### Search among point defects in crystals that contain nitrogen for a target change in volume per atom

This search covers 14 point defects in crystals that contain nitrogen. It looks for a change in volume per atom of 2.500 %, within 0.300 %. Each run is a PET-OMAD-S calculation in UPET 0.3.1 for a single candidate. Earlier calculations give the distance to the site's neighbours for every candidate. The table lists them.

```
candidate  crystal structure                                              defect  mean distance to neighbours (Å)
Zr2HfN3                P-3m1                                            12.5% Ta                             2.23
ZrHfTiN3                P3m1                          Nb-doped, cell of 24 atoms                             2.23
ZrMoN2                 P-6m2                                              25% Hf                             2.25
Ti3Nb2N5              I4/mmm                                               20% P                             2.50
TaNb4N5                P-6m2                                            8.33% Bi                             2.44
Al2GaInN4                R3m                          Sn-doped, cell of 32 atoms                             2.05
Ti5C2N3                 C2/m                                             4.76% B                             2.15
WMoN2                   Pmm2                          Sb-doped, cell of 32 atoms                             2.37
GaAlN2                 P-4m2                                              25% Ge                             1.91
YScIn2N4                  Cm                                            12.5% Pb                             2.43
TaNbCN                  P3m1                                               25% P                             2.35
Hf4NbN5                 R-3m                                            8.33% Ta                             2.25
GaN                   Cmc2_1  12.5% C, −1.5% biaxial strain in the (11-20) plane                             1.95
Zr5HfN6                 C2/m                                             8.33% F                             2.41
```

Earlier results for point defects in crystals that contain nitrogen show a trend. Those with a larger distance to the site's neighbours mostly have a larger change in volume per atom. This guides the choice of candidates.

1. Run 1: GaN with 12.5% C. Result: 0.892 %.
2. The last result is too low. A crystal with a larger distance to the site's neighbours is next. This is Sn-doped Al2GaInN4, with a distance to the site's neighbours of 2.05 Å. It gives -0.104 %.
3. The result for Sn-doped Al2GaInN4 moved away from the target. This goes against the rule of thumb. The distance to the site's neighbours is not all that counts. Since the value is too low, Ti5C2N3 with 4.76% B follows. Its distance to the site's neighbours of 2.15 Å is larger. The calculation gives 0.517 %.
4. A linear estimate from the last two results gives a distance to the site's neighbours of about 2.47 Å. The closest remaining candidate is Ti3Nb2N5 with 20% P, with 2.50 Å. Its result is 15.167 %.
5. Too high. The next pick is Zr2HfN3 with 12.5% Ta, whose distance to the site's neighbours is smaller, at 2.23 Å. It gives -1.064 %.
6. The value lies below the target. So the next candidate should have a larger distance to the site's neighbours. Sb-doped WMoN2 is chosen, at 2.37 Å. Its result is 2.664 %.

Its value meets the target of 2.500 % within the tolerance. The search stops with this crystal.